Identifying a crystal with the required band gap among crystals that contain aluminium

Among 10 crystals that contain aluminium, which one has a band gap of 2.52 eV, to within 0.10 eV? Candidates are calculated one after the other with WC in Elk. All calculations were performed on structures that had been relaxed beforehand with PBE.

The mean atomic mass is already known for each candidate and is listed in the following table.

```
candidate	mean atomic mass (u)
AlFe3 (Fm-3m)	49
TiNbAl4Cu2 (P-4m2)	47
GaAlN2 (P-4m2)	31
LaAl2BiO6 (I-42m)	50
GaAlAs2 (P-4m2)	62
TaAl2Cu (I4/mmm)	75
Al4AsP3 (P-43m)	34
AlGaInAs3 (P3m1)	73
AlN (wurtzite)	20
NbAl (P4/mmm)	60
```

Among crystals that contain aluminium, a higher mean atomic mass has mostly been found together with a smaller band gap in earlier results, and the search is directed accordingly.

1. Starting with AlN, the result obtained is 3.95 eV.
2. This is too high, so a crystal with a higher mean atomic mass is chosen next: GaAlN2, with a mean atomic mass of 31 u. It gives 2.59 eV.

This is the crystal that was sought, and the search concludes here.